# Matching a required density of Mg3BN3 (P4/mmm) through the biaxial strain in the (001) plane

This search looked for the biaxial strain in the (001) plane that gave Mg3BN3 (P4/mmm) a density of 2.838 g/cm³, within 0.007 g/cm³. The density was calculated with PET-MAD-S 1.6, using UPET. The only settings at which runs could be carried out were -3, -2, -1 and 0 %.

At 0 %, the first calculation gave 2.788 g/cm³. At this point the value was too low. From physics, stretching a crystal usually lowers its density. Following this, -1 % was run next and gave 2.837 g/cm³. This met the target of 2.838 g/cm³ within the tolerance, so the search was complete.